# Tuning the lattice parameter a of VRh3 (Cu3Au type) by share of V replaced by Sb

Using r2SCAN in VASP, we search for the share of V replaced by Sb at which VRh3 (Cu3Au type) has a lattice parameter a of 3.78 Å, to within 0.01 Å. Calculations are available only at 0, 25, 50, 75 and 100 %.

At 75 %, the first calculation yields 3.89 Å. A single run leaves the direction open, and the value is above the target. We therefore calculate at 50 % as well and obtain 3.85 Å. A straight line through the two most recent points meets the target near 6 %. The run at 0 %, the nearest possible setting, yields 3.78 Å. This value falls within the tolerance, and no further runs are needed.